Screening films that contain tin for a target ionisation energy

Which of 12 films that contain tin has an ionisation energy of 4.257 eV? A deviation of up to 0.100 eV is accepted. The ionisation energy is computed with PBEsol in Quantum ESPRESSO, for one crystal after another.

Each candidate has a mean nearest-neighbour distance from earlier calculations. These values are collected in the following table.

```json
[
  {"candidate": "ZnSnP2(110)", "crystal structure": "I-42d", "film": "7.9 Å", "mean nearest-neighbour distance (Å)": 2.37},
  {"candidate": "ZnSn2O3(100)", "crystal structure": "C2/m", "film": "8.9 Å", "mean nearest-neighbour distance (Å)": 2.04},
  {"candidate": "MgSnS2(001)", "crystal structure": "–", "film": "10 Å, Sn at the surface", "mean nearest-neighbour distance (Å)": 2.58},
  {"candidate": "Cu2SnS3(010)", "crystal structure": "Cc", "film": "11.4 Å", "mean nearest-neighbour distance (Å)": 2.28},
  {"candidate": "CdSnO3(11-20)", "crystal structure": "R-3", "film": "5.5 Å", "mean nearest-neighbour distance (Å)": 2.05},
  {"candidate": "ZnSnO3(0001)", "crystal structure": "R-3", "film": "4.7 Å", "mean nearest-neighbour distance (Å)": 1.93},
  {"candidate": "Li2SnN2(10-11)", "crystal structure": "P-3m1", "film": "7.5 Å", "mean nearest-neighbour distance (Å)": 1.94},
  {"candidate": "SnSiO4(010)", "crystal structure": "Cmmm", "film": "16.1 Å", "mean nearest-neighbour distance (Å)": 1.84},
  {"candidate": "SrMoSnO6(11-20)", "crystal structure": "P312", "film": "10.7 Å", "mean nearest-neighbour distance (Å)": 1.95},
  {"candidate": "GeSnO4(100)", "crystal structure": "P-42_1m", "film": "6.9 Å", "mean nearest-neighbour distance (Å)": 1.89},
  {"candidate": "Ge2SnTe2Se(11-20)", "crystal structure": "P3m1", "film": "8.4 Å", "mean nearest-neighbour distance (Å)": 2.71},
  {"candidate": "TlSn2SbO6(010)", "crystal structure": "Amm2", "film": "5.8 Å", "mean nearest-neighbour distance (Å)": 2.02}
]
```

For films that contain tin, earlier results show a trend. Where the mean nearest-neighbour distance is larger, the ionisation energy is mostly lower. The choice of candidates follows this trend.

The search starts with ZnSnP2(110). The result is 5.165 eV. The value exceeds the target. A crystal with a larger mean nearest-neighbour distance is chosen next: MgSnS2(001), at 2.58 Å. It gives 4.283 eV. This crystal is the one that was looked for. The search ends here.